To find a crystal among 13 crystals of space group P4/mmm with a linear thermal expansion coefficient at 300 K of 40.2 ×10⁻⁶/K (within 1.0 ×10⁻⁶/K), candidates were calculated one after another at the PBEsol level using VASP 6.6.1.

Table entries below give the shear modulus of each candidate as known from earlier calculations.

```
candidate	shear modulus (GPa)
NbCo2Ir	160.33
ScZrN2	178.78
SrCaS2	37.47
ZrHfGe2	50.98
Sc2SbP	47.47
HfTaCN	201.57
LiScPd2	43.45
K2BrCl	8.94
La2SbP	37.20
Y2CdHg	27.90
Y2SbP	46.77
PtRu	168.76
Rb2BrCl	7.58
```

Among crystals of space group P4/mmm, a higher shear modulus has mostly gone with a smaller linear thermal expansion coefficient at 300 K in earlier results, and the choice of candidates is guided by this. We began with SrCaS2, whose linear thermal expansion coefficient at 300 K comes out as 14.0 ×10⁻⁶/K. With the result below the target, we turned to Rb2BrCl, whose shear modulus of 7.58 GPa is lower, and found 39.8 ×10⁻⁶/K. The search therefore ends with this crystal, which is the one that was sought.